Adjusting the share of Al replaced by B to set the mean nearest-neighbour distance of AlP (zinc blende)

Using the unnamed code with PBEsol, we search for the share of Al replaced by B at which the mean nearest-neighbour distance of AlP (zinc blende) comes to 2.16 Å within 0.02 Å. We can run calculations at 0, 25, 50, 75 and 100 %, and at no other settings.

A first calculation at 100 % yields 1.96 Å. With the first run already at an end of the range and its value too low, there was just one direction left to go. Moving that way to 50 % gave 2.11 Å. From a linear estimate based on the last two runs, the target lies at about 33 %. Running at 25 %, the nearest available setting, yields 2.16 Å. With the result inside the tolerance around the target of 2.16 Å, the search is complete.